To find a crystal among 8 sheets that contain gallium with an in-plane Young's modulus of 34.79 N/m (within 0.80 N/m), I calculated candidates one at a time using SevenNet-l3i5 in SevenNet 0.13.0.

From earlier calculations, the mean nearest-neighbour distance of each candidate is already known:

| candidate | mean nearest-neighbour distance (Å) |
|---|---|
| GaTe | 2.589 |
| GaIn5Se6 | 2.627 |
| Ga5InSe6 | 2.504 |
| GaSe | 2.486 |
| GaInO2 | 2.061 |
| GaInTe2 | 2.726 |
| GaInS2 | 2.457 |
| GaS | 2.359 |

For sheets that contain gallium, earlier results suggest that a larger mean nearest-neighbour distance usually comes with a lower in-plane Young's modulus, so the choice follows that trend.

Starting with GaTe, the result is 39.67 N/m. Since the result is above the target, I picked GaInTe2, with a larger mean nearest-neighbour distance of 2.726 Å, and got 34.92 N/m. Close enough: this is the crystal that was wanted.